# Si3SnO8 (C2): adjusting strain along [010] under uniaxial stress to reach a wanted density

To see at which strain along [010] under uniaxial stress Si3SnO8 (C2) attains a density of 2.841 g/cm³, within 0.007 g/cm³, we run a sequence of calculations with PBEsol in VASP 6.6.1. The calculations are limited to a fixed set of settings, namely -1.5, 0, +1.5 and +3 %, and no values in between are available.

We begin at 0 % and obtain 2.932 g/cm³.

The value so far is too high. Since stretching a crystal usually lowers its density, the next setting should lie on the side this indicates, and so we take +1.5 %, which gives 2.891 g/cm³.

If we draw a straight line through the last two points, it meets the target near +3.3 %. We take +3 %, the closest setting we have, and obtain 2.844 g/cm³.

That lies within the tolerance of the target, so the search ends here.